For HfB2 (P6/mmm) we are looking for the strain along [0001] under uniaxial stress that gives a transverse strain of 0.305 %, with a tolerance of 0.060 %. The calculations use PBEsol in VASP. The list of possible settings is short: -3, -1.5, +1.5 and +3 %. Nothing outside that list can be run.

At +3 %, our first calculation comes out at −0.534 %. The result is too low. It helps to recall that a crystal that is stretched in one direction usually shrinks across it. Following that, we try +1.5 %, which gives −0.279 %. From the last two runs, a linear estimate says about −1.9 %. We go to −1.5 %, as close as we can get, and the result is 0.303 %. Close enough, so no further runs are needed.

The table below lists every run from this section, in the order we ran them.

```
strain (%)  transverse strain (%)
3                          −0.534
1.5                        −0.279
−1.5                        0.303
```